Using PBE in the unnamed code, the ionisation energy was calculated for one candidate at a time, to find which of 11 films that contain oxygen reaches 6.65 eV, within 0.10 eV.

Earlier calculations give the following values of band gap for the candidates.

```
candidate           crystal structure                     film  band gap (eV)
ZnO(110)                  zinc blende                    9.8 Å          1.160
CdSn2O3(100)                     C2/m                    4.6 Å          0.997
MgZn3CdCuO6(10-10)                  –  10 Å, Cu at the surface          0.405
Zr2SO3(010)                         –   10 Å, S at the surface          2.249
ScPO4(100)                        I-4                    8.6 Å          2.592
WPbO4(001)                     I4_1/a                    6.1 Å          3.665
MgWO4(010)                       P2/c                   11.5 Å          3.523
TaNbO5(010)                    P2_1/m                    5.8 Å          2.383
HfSiO4(110)                  I4_1/amd                   11.7 Å          4.497
LiNbO3(11-20)                     R3c                   10.4 Å          3.167
Li2CrO3(010)                       Cc                    8.4 Å          0.150
```

Earlier results for films that contain oxygen show that those with a larger band gap mostly have a higher ionisation energy. This guides the choice of the next candidate.

1. A first calculation for MgWO4(010) yields an ionisation energy of 6.99 eV.
2. That is too high, so a crystal with a smaller band gap comes next: LiNbO3(11-20), with a band gap of 3.167 eV. It gives 6.66 eV.

So this is the crystal we were after, and no further candidates need checking.